Tuning the Fermi velocity of CdCuS2 (P-4m2) by varying the pressure

The task is to find the pressure that gives CdCuS2 (P-4m2) a Fermi velocity of 3.36 ×10⁵ m/s within 0.02 ×10⁵ m/s. Each run is an LDA calculation in Elk. The crystal structures were relaxed with PBE beforehand, and these calculations use those geometries. We can run the calculations at 0, 2, 4 and 6 GPa and at no other setting.

The first run is at 0 GPa and gives 3.00 ×10⁵ m/s. The opening run was at the limit of the settings and gave too low a value. All other settings are therefore on the same side, and 2 GPa came next. It returned 3.12 ×10⁵ m/s.

A linear estimate from the last two points puts the target near 6.0 GPa. The closest setting that can be run is 6 GPa, and it gives 3.36 ×10⁵ m/s. The value is acceptably close to 3.36 ×10⁵ m/s, so no further runs are needed.